**ZnAg2SnS4 (I-42m): finding the pressure that gives a chosen mean nearest-neighbour distance**

This section determines the pressure at which ZnAg2SnS4 (I-42m) attains a mean nearest-neighbour distance of 2.3769 Å, with a tolerance of 0.0040 Å. All runs use PBEsol in Quantum ESPRESSO. The settings open to calculation are 0, 1.5, 3, 4.5 and 6 GPa.

The first run, at 6 GPa, gives 2.3273 Å. At this stage the value is too low. Because pressure usually brings the atoms closer together, the search moves to 4.5 GPa. The result is 2.3406 Å. The last two runs define a straight line. It meets the target at roughly 0.4 GPa, so the next run is at 0 GPa. The value is 2.3882 Å. A straight line through the last two runs reaches the target at about 1.1 GPa. The nearest available setting is 1.5 GPa, and it gives 2.3706 Å. The results for 0 GPa and 1.5 GPa enclose the target of 2.3769 Å. These two settings are adjacent among those available. Neither is close enough to the target. The better of the pair is 1.5 GPa, at 2.3706 Å. A straight line through both results crosses the target at roughly 1.0 GPa.